# Search over share of Si replaced by Ge for the band gap of Si (diamond)

Looking for the share of Si replaced by Ge that gives Si (diamond) a band gap of 0.23 eV (within 0.04 eV). Using PBE in CP2K. The available settings are 0, 25, 62.5 and 100 %. Nothing in between can be run.

Initial setting 0 %. Got 0.76 eV. The first run used the setting at one end of the range. Its value was too high. Only settings on one side are left, so 62.5 % is next. It gives 0.25 eV. That is within the tolerance. We stop here.